Finding a crystal with a given minimum direct gap among films that contain oxygen

The question here is which of 10 films that contain oxygen has a minimum direct gap of 2.5 eV, within 0.1 eV. The minimum direct gap is calculated with LDA in SIESTA, one candidate at a time.

The table below lists the mean nearest-neighbour distance of each candidate, taken from earlier calculations.

| candidate | crystal structure | film | mean nearest-neighbour distance (Å) |
|---|---|---|---|
| GeO2(0001) | – | 10 Å, O at the surface | 1.755 |
| ZnSiO3(100) | C2/m | 11.8 Å | 1.801 |
| HfSiO4(110) | I4_1/amd | 4.7 Å | 1.721 |
| Cd2SnO4(010) | Pbam | 14.9 Å | 2.113 |
| NbInO4(001) | P2/c | 7.7 Å | 1.924 |
| Ca2SnO4(100) | Pbam | 8.6 Å | 2.122 |
| ZrO2(010) | – | 8 Å, Zr at the surface | 2.009 |
| MgZnO2(110) | P4/mmm | 8.5 Å | 2.086 |
| SrZrO2(11-20) | R3m | 5.5 Å | 2.073 |
| KClO3(010) | – | 11 Å, O at the surface | 1.741 |

For films that contain oxygen, earlier results suggest that a larger mean nearest-neighbour distance usually comes with a smaller minimum direct gap, and the search follows this.

For the first candidate, Cd2SnO4(010), the minimum direct gap comes out as 0.6 eV.

The value lies below the target. The next candidate, NbInO4(001), has a smaller mean nearest-neighbour distance of 1.924 Å and yields 2.5 eV.

The target of 2.5 eV is met by NbInO4(001), at 2.5 eV, after two runs.